**Finding a crystal with a given minimum optical phonon frequency among crystals of space group R3m**

This example searches among 13 crystals of space group R3m. The goal is a minimum optical phonon frequency of 95.03 cm⁻¹, within 3.00 cm⁻¹. Each run calculates one candidate with r2SCAN in the unnamed code. We start from the mean atomic mass, which is known for all candidates:

| candidate | mean atomic mass (u) |
|---|---|
| Sc2AlIn2N5 | 41.7 |
| GaIn3P4 | 67.3 |
| Zn5Cd2Se7 | 78.9 |
| HgSnCO | 86.8 |
| HfVWC2 | 87.5 |
| AlIn3Sb3P | 96.0 |
| TiNbMoC2 | 52.1 |
| Ga4In3As7 | 82.0 |
| Zn2CdHgTe4 | 119.3 |
| Zn5Se4S | 67.5 |
| ZnAlInO4 | 38.7 |
| Zn2CdHgS4 | 71.5 |
| ZnHgTeSe | 118.1 |

Earlier results for crystals of space group R3m show that those with a higher mean atomic mass mostly have a lower minimum optical phonon frequency. We use this to choose the next candidate.

Start with AlIn3Sb3P. Its minimum optical phonon frequency is 45.29 cm⁻¹.

We are too low. A crystal with a lower mean atomic mass should help. GaIn3P4 has 67.3 u and gives 46.89 cm⁻¹.

The result lies below the target. So we turn to Sc2AlIn2N5, which has a lower mean atomic mass of 41.7 u. Its value is 85.96 cm⁻¹.

The value falls short of the target. Next is ZnAlInO4, with a lower mean atomic mass, namely 38.7 u. The calculation gives 96.42 cm⁻¹.

This is the crystal sought. We found it after four runs.